Here we look for a crystal among 9 crystals of four elements with a longitudinal speed of sound of 6.720 km/s, within 0.100 km/s, calculating the longitudinal speed of sound with PET-OMAD-S in UPET 0.3.1 candidate by candidate.

The table below lists the volume per atom of each candidate, taken from earlier calculations.

```json
[
  {"candidate": "CdCu2SnSe4", "structure": "Ama2", "volume per atom (Å³)": 24.04},
  {"candidate": "Ti4AlGaC2", "structure": "P-3m1", "volume per atom (Å³)": 13.48},
  {"candidate": "AlIn3Sb3As", "structure": "Amm2", "volume per atom (Å³)": 31.47},
  {"candidate": "Al2In2Sb3P", "structure": "R3m", "volume per atom (Å³)": 29.26},
  {"candidate": "AlGa2InAs4", "structure": "Cm", "volume per atom (Å³)": 24.07},
  {"candidate": "Al2Ga3InP6", "structure": "P3m1", "volume per atom (Å³)": 21.08},
  {"candidate": "ZnInBiTe", "structure": "R3m", "volume per atom (Å³)": 33.01},
  {"candidate": "Al2Ga2SbAs3", "structure": "Pm", "volume per atom (Å³)": 24.18},
  {"candidate": "NbWSi2Ge2", "structure": "Cm", "volume per atom (Å³)": 14.64}
]
```

As a guide, earlier results show that crystals of four elements with a larger volume per atom mostly have a lower longitudinal speed of sound.

1. The first candidate is CdCu2SnSe4, and its longitudinal speed of sound comes out as 3.604 km/s.
2. Since the result is below the target, a crystal with a smaller volume per atom comes next. Ti4AlGaC2, at 13.48 Å³, gives 7.445 km/s.
3. The last two results, joined by a straight line, suggest a volume per atom of about 15.47 Å³. Next is therefore NbWSi2Ge2, at 14.64 Å³, the nearest remaining candidate, giving 6.174 km/s.

Here the search comes to an end. Going by the rule that guided it and the results in hand, the crystal being sought would have a volume per atom between 13.48 Å³ and 14.64 Å³. None of the candidates still untried falls there. For reference, the closest result was 6.174 km/s, obtained for NbWSi2Ge2.